# A search over biaxial strain in its plane for the wanted effective electron mass of Mo2TeS3 (single layer)

Here is the question. At which biaxial strain in its plane does the effective electron mass of Mo2TeS3 (single layer) reach 1.07 mₑ, within 0.03 mₑ? We answer it with PBE calculations in CP2K. The structures were relaxed beforehand. That was done with r2SCAN. There are runs at -1.5, 0, +1.5 and +3 %. Those are the only settings we can use.

The first run is at +1.5 %. It gives 0.44 mₑ. The result is too low. We need a second point to see the trend. At +3 % we get 0.42 mₑ. The value moved away from the target. We switch direction and run at −1.5 %. That gives 1.06 mₑ. This meets the target 1.07 mₑ within the tolerance. No more runs are needed.